Among 11 crystals that contain silver, we seek one whose volume per atom equals 25.3 Å³ within 0.5 Å³. The volume per atom is computed with PBE in VASP, for a single candidate per run. We already know the mean atomic mass of all candidates, as listed here.

```
candidate     structure  mean atomic mass (u)
NbAlAgRu          I-4m2                  82.2
AlAgO2              R3m                  41.7
K3Nb2Ag6PS12       I222                  56.9
LiAg2Ge         Heusler                  73.8
BaAg2Se2         I4/mmm                 102.2
MnAg7As4          P-42m                  92.5
CaCd2Ag4Sn         R-3m                 101.9
AlInAg2O4           P-1                  52.7
TiAgS2              R3m                  55.0
NiAgW2             Pmmm                 133.6
LiAg2SbI6          P4/m                 110.6
```

The choice is guided by earlier results for crystals that contain silver. In those, crystals with a higher mean atomic mass mostly show a larger volume per atom.

We begin with CaCd2Ag4Sn. Result: 21.8 Å³.

That is too low, so a crystal with a higher mean atomic mass is next: LiAg2SbI6, with a mean atomic mass of 110.6 u. It gives 38.5 Å³.

Joining the two latest results by a straight line, we expect the target near a mean atomic mass of 103.7 u. We take BaAg2Se2, whose mean atomic mass of 102.2 u is nearest, and obtain 25.4 Å³.

The search is complete: this is the crystal we were after, found after three runs.